The question is which of 10 crystals that contain titanium has a Fermi velocity of 3.3 ×10⁵ m/s, within 0.2 ×10⁵ m/s. We calculate the Fermi velocity one candidate at a time with r2SCAN+D3(BJ) in the unnamed plane-wave code.

The mean atomic mass of each candidate is already known and is listed below.

```
candidate	structure	mean atomic mass (u)
TiSe2	R3m	68.6
TiNb2Re	P2/m	105.0
HfTiGe	R3m	99.7
TiSe2	R-3m	68.6
HfTiSi	R3m	84.8
HfTiC	R3m	79.5
TiGe2	Immm	64.4
TiAlCu2	Heusler	50.5
TiSi2	Immm	34.7
TiNbPC	P4/mmm	45.9
```

For crystals that contain titanium, earlier results point to a trend: as the mean atomic mass goes up, the Fermi velocity mostly goes down. So a higher mean atomic mass suggests a lower Fermi velocity, and we pick accordingly.

1. The first candidate is TiSi2, and its Fermi velocity comes out at 6.9 ×10⁵ m/s.
2. Above target, so on to HfTiC, where the mean atomic mass is higher (79.5 u). It gives 3.3 ×10⁵ m/s.

The search is done, since this crystal is the match. Total: two runs.